Locating the target band gap in a screen of films that contain zinc

The task is to find, among 14 films that contain zinc, one with a band gap of 2.602 eV within 0.100 eV. The band gap is calculated with r2SCAN in the unnamed code, candidate by candidate. The mean nearest-neighbour distance of each candidate is known from earlier calculations:

| candidate | crystal structure | film | mean nearest-neighbour distance (Å) |
|---|---|---|---|
| ZnGaCuIr(100) | I-4m2 | 7.6 Å | 2.5120 |
| Zn4HgTe2Se3(11-20) | R3m | 4.2 Å | 2.4562 |
| Ca6Zn4S5F10(11-20) | – | 10 Å, Zn at the surface | 2.1598 |
| ZnO(100) | P4_2/mnm | 11.0 Å | 1.9000 |
| K4ZnP2(11-20) | R-3m | 5.6 Å | 2.7248 |
| Zn4SeS3(11-20) | P3m1 | 7.7 Å | 2.2888 |
| ZnNiSe2(11-20) | R-3m | 5.4 Å | 2.4331 |
| Mg3Zn2O5(001) | Immm | 15.1 Å | 2.0681 |
| ZnCd2S3(100) | C2 | 12.0 Å | 2.3835 |
| SrZnAu5(100) | I-4m2 | 7.1 Å | 2.7581 |
| Li5Zn7Cu2P7(110) | – | 14 Å, Cu at the surface | 2.4237 |
| ZnGeO3(11-20) | R-3 | 5.0 Å | 1.8472 |
| Mg2ZnSe2S(100) | Cmc2_1 | 18.5 Å | 2.4262 |
| ZnS(110) | zinc blende | 11.6 Å | 2.2888 |

Among films that contain zinc, a larger mean nearest-neighbour distance has mostly gone with a smaller band gap in earlier results, and the choice follows this.

Run 1, ZnO(100): 1.405 eV.

This is too low, so next is a crystal with a smaller mean nearest-neighbour distance: ZnGeO3(11-20), with 1.8472 Å. It gives 2.655 eV.

That matches the target of 2.602 eV, so this crystal is the one sought. The search ends after two runs.